Which pressure brings the lattice parameter c of WCS (C2/m) to 6.4482 Å, within 0.0050 Å, can be answered with r2SCAN calculations in VASP 6.6.1, and that is what was done here. Keep in mind that the available settings are limited to 0, 2.5, 5, 7.5 and 10 GPa.

A first calculation at 0 GPa comes out at 6.5355 Å. Because pressure usually shortens the lattice parameters, a result that is too high points toward 5 GPa. Running that setting gives 6.4769 Å.

A straight line through the last two runs reaches the target at about 7.4 GPa. The nearest available setting is 7.5 GPa, which gives 6.4513 Å. The result is within the tolerance, which ends the search after three runs.